We determine, with HSE06 calculations in PySCF, the biaxial strain in the (001) plane that brings the minimum direct gap of GaSb (zinc blende) to 0.742 eV within 0.006 eV. The crystal structures were relaxed beforehand with r2SCAN. Calculations are available only at -2.4, -1.6, -0.8 and 0 %.

The search begins at 0 %, with a result of 0.620 eV.

The value from the first run, at the end of the range, is too low. The search therefore continues on the one remaining side with -0.8 %, which yields 0.663 eV.

From a linear estimate through the last two points, the target lies at about -2.27 %. The run at the nearest available setting, -2.4 %, gives 0.739 eV.

With this result inside the tolerance, the search is complete after three runs.